Using PBEsol in VASP 6.6.1, I looked for the biaxial strain in its plane at which the film height of BiSbTe3 (single layer) equals 7.19 Å to within 0.01 Å. I could only run the calculations at 0, +0.8, +1.6 and +3.2 %, so the answer has to come from those settings.

The first calculation, at 0 %, comes out at 7.43 Å. At the edge of the available range, the first setting gives a value above the target. The search is thus restricted to one side. Setting +0.8 % is tried next and yields 7.37 Å. A straight line through the last two runs reaches the target at about +3.20 %. The nearest setting available is +3.2 %, and it gives 7.18 Å. Since this is within the tolerance, there was no need for another run.